### Tuning the volume per atom of BaSrZr2O6 (P4/mmm) by biaxial strain in the (001) plane

Goal: a volume per atom of 13.985 Å³ for BaSrZr2O6 (P4/mmm), within 0.040 Å³, by choice of biaxial strain in the (001) plane. The runs are done with PBEsol in VASP. The choice of settings is limited to -2, -1, 0, +1 and +2 %.

The first run, at +1 %, gives 14.638 Å³. It is known that stretching a crystal usually gives it more volume. The value so far is too high, so the next run uses -1 %, with a result of 14.198 Å³.

A straight line through the last two runs reaches the target at about -2.0 %. The nearest available setting is -2 %, which gives 13.986 Å³. The value is close enough to the target, so the search ends after three runs.